Among 12 crystals of space group Pm, a crystal with a shear modulus of 29.8 GPa, within 2.0 GPa, is sought. Candidates are calculated one after the other with SevenNet-0 in SevenNet. Earlier calculations provide the mean nearest-neighbour distance of every candidate, as shown below.

```
candidate       mean nearest-neighbour distance (Å)
Co3RuSiGe                                     2.365
Co2NiPtSi4                                    2.305
Ba2Ca2Li3MgZn4                                3.014
Mn3Co4WP4                                     2.249
Zn2Hg2Te3Se                                   2.647
CoPtRu2Si4                                    2.385
Hg4Se3S                                       2.657
Mg6Zn3CdO10                                   2.136
Co3IrSiGe                                     2.346
PdIrSiGe                                      2.444
GdY3Ga4O12                                    2.059
MnZnCo2F8                                     2.067
```

In choosing candidates, use is made of earlier results for crystals of space group Pm, in which a lower shear modulus was mostly found where the mean nearest-neighbour distance was larger.

1. A first calculation was made for Co3RuSiGe, giving 47.0 GPa.
2. Since the result was too high, Zn2Hg2Te3Se was chosen next for its larger mean nearest-neighbour distance of 2.647 Å. A value of 11.7 GPa was obtained.
3. From a straight line through the last two points, the target is expected at a mean nearest-neighbour distance of about 2.502 Å. The run was made for PdIrSiGe, whose mean nearest-neighbour distance of 2.444 Å is closest, giving 30.0 GPa.

The target of 29.8 GPa is met by this crystal, so the search is ended here.